At which strain along [100] under uniaxial stress does the mean nearest-neighbour distance of Ni2PdPt (C2/m) reach 2.5695 Å, within 0.0030 Å? We answer this with PBEsol calculations in VASP 6.6.1. Runs can be performed at -2, -1, 0, +1 and +2 %, but not at any intermediate setting.

Our first run is at 0 % and gives 2.5831 Å. The result so far is too high. Since stretching a crystal usually moves its atoms apart, we move to -2 %, which gives 2.5517 Å. Drawing a straight line through the latest two points puts the target near -0.9 %. At -1 %, the closest setting, the result is 2.5713 Å. This matches the target of 2.5695 Å within the tolerance, so the search ends.